# Target formation energy within crystals that contain zirconium: candidate search

Which of 11 crystals that contain zirconium has a formation energy of -0.623 eV/atom, within 0.100 eV/atom? Candidates are calculated one after another with PBEsol in GPAW 26.7.0. For each candidate, the known mean atomic mass is given in the following table.

| candidate | structure | mean atomic mass (u) |
|---|---|---|
| BaSrZrHfO6 | P4_2/mmc | 59 |
| ZrTiSi2O8 | Pm | 27 |
| ZrTaV4 | Cm | 79 |
| BaSrZrSnO6 | P4/nmm | 53 |
| ZrHfPb2O6 | P4mm | 78 |
| Zr2SeC | P6_3/mmc | 68 |
| ZrTiInC | P-6m2 | 66 |
| Zr2HfTiO8 | C222 | 45 |
| Zr4HfN5 | Immm | 61 |
| ZrSn5N8 | F-43m | 57 |
| ZrHf3O8 | I-42m | 63 |

Among crystals that contain zirconium, a higher mean atomic mass has mostly been found together with a higher formation energy in earlier calculations, and the search is guided accordingly.

1. For ZrHf3O8, the first candidate, the formation energy comes out as -3.525 eV/atom.
2. Since the value is too low, ZrTaV4 is calculated next for its higher mean atomic mass of 79 u. The result is -0.019 eV/atom.
3. A linear estimate from the last two results places the target near a mean atomic mass of 76 u. The closest remaining candidate, ZrHfPb2O6 at 78 u, yields -2.542 eV/atom.

The search is recorded as unsuccessful after three runs. The mean atomic mass of the wanted crystal should lie between 78 u and 79 u, as inferred from the results and the rule that guided the search. Among the untried candidates, none has a mean atomic mass in that range. Of the computed crystals, ZrTaV4 came closest, at -0.019 eV/atom.